**Finding a desired effective electron mass among crystals of space group R3**

We search 11 crystals of space group R3 for an effective electron mass of 0.219 mₑ. The tolerance is 0.010 mₑ. Candidates are calculated one after the other with LDA in VASP. Before these calculations, all structures had been relaxed with PBEsol. The minimum direct gap of the candidates, from earlier calculations, is listed below.

| candidate | minimum direct gap (eV) |
|---|---|
| Si3Ge3N8 | 3.0 |
| ScGaIn2O6 | 2.6 |
| LuAlIn2O6 | 2.7 |
| Zn3TeO6 | 1.2 |
| Y3AlO6 | 4.6 |
| ScAlIn2O6 | 3.0 |
| MgSc2HfO6 | 4.5 |
| MgCdGeSnO6 | 1.7 |
| YAlIn2O6 | 2.7 |
| Ge3Sn3N8 | 0.7 |
| Mg2GeSnO6 | 2.7 |

In earlier results for crystals of space group R3, a larger effective electron mass mostly comes with a larger minimum direct gap. Candidates are chosen with this in mind.

For ScAlIn2O6, the first candidate, the effective electron mass is 0.337 mₑ. This is too high, so a crystal with a smaller minimum direct gap is next: LuAlIn2O6, with 2.7 eV. It gives 0.286 mₑ. A straight line gives about 2.3 eV for the minimum direct gap. Among the remaining crystals, ScGaIn2O6 (2.6 eV) is nearest. The result is 0.284 mₑ. Too high, so a crystal with a smaller minimum direct gap is tried: MgCdGeSnO6, at 1.7 eV, which gives 0.233 mₑ. By a straight line through the last two points, the target lies near a minimum direct gap of 1.5 eV. We take Zn3TeO6, with 1.2 eV, and obtain 0.224 mₑ. This crystal matches the target of 0.219 mₑ. No further candidates are needed.